### Finding the strain along [001] under uniaxial stress that sets the mean nearest-neighbour distance of TaW7 (P2/m)

We look for the strain along [001] under uniaxial stress at which TaW7 (P2/m) has a mean nearest-neighbour distance of 2.7445 Å. A deviation of up to 0.0020 Å is accepted. Each run is a PET-OMat-S calculation with UPET 0.3.1. Runs are only possible at -2.25, -1.5, -0.75 and 0 %.

Starting point: 0 %. This gives 2.7543 Å. The search stands at a value that is too high. It is known that stretching a crystal usually moves its atoms apart. Following that, the next setting is −0.75 %. It gives 2.7498 Å. From a linear estimate, the target lies at about −1.63 %. We pick −1.5 %, the nearest available setting, and get 2.7385 Å. −1.5 % and −0.75 % are neighbours among the available settings. Their results bracket the target of 2.7445 Å. Neither result is close enough. The better of the two is −0.75 %, which gives 2.7498 Å. On a straight line between them, the target would sit at about −1.10 %.